Among 12 crystals of space group P-4m2, I want one whose estimated Vickers hardness is 5.72 GPa, within 0.40 GPa. I run r2SCAN in GPAW, one candidate after another. Earlier calculations give the mean nearest-neighbour distance of each candidate:

| candidate | mean nearest-neighbour distance (Å) |
|---|---|
| Ga2SbP | 2.47 |
| B2SbAs | 2.15 |
| Si2GeSn | 2.48 |
| Ga2AsP | 2.40 |
| GaBP2 | 2.12 |
| GaInP2 | 2.43 |
| Ge3C | 2.17 |
| Ga2SbAs | 2.53 |
| B2AsP | 2.00 |
| GaInAs2 | 2.52 |
| SiGe3 | 2.42 |
| Al4As3P | 2.43 |

Previous results for crystals of space group P-4m2 link mean nearest-neighbour distance and estimated Vickers hardness. Those with a larger mean nearest-neighbour distance mostly have a lower estimated Vickers hardness, and I choose on that basis.

B2SbAs comes first. It gives 16.62 GPa. Too high. Moving to a larger mean nearest-neighbour distance, the next choice is GaInAs2 (2.52 Å), which yields 5.48 GPa. This crystal meets the target. Done after two runs.